The aim of this series of runs is to find the biaxial strain in its plane at which the maximum zone-centre phonon frequency without LO shift of SnSe2 (single layer) reaches 234.0 cm⁻¹, within 1.0 cm⁻¹. Each run is a PBE calculation in ABINIT 10.8.3. Because runs are possible only at -1.2, 0, +1.2 and +2.4 %, any setting outside this list lies beyond what the data set can address.

The search begins at 0 %, where the result is 245.6 cm⁻¹. This is too high, and a single run does not show which way to move, so a second run is made at -1.2 %, which gives 249.5 cm⁻¹. That step moved away from the target. The search therefore turns to the other side, and the run at +1.2 % yields 233.7 cm⁻¹. The run at +1.2 % gives 233.7 cm⁻¹, which meets the target of 234.0 cm⁻¹. In all, three runs were needed.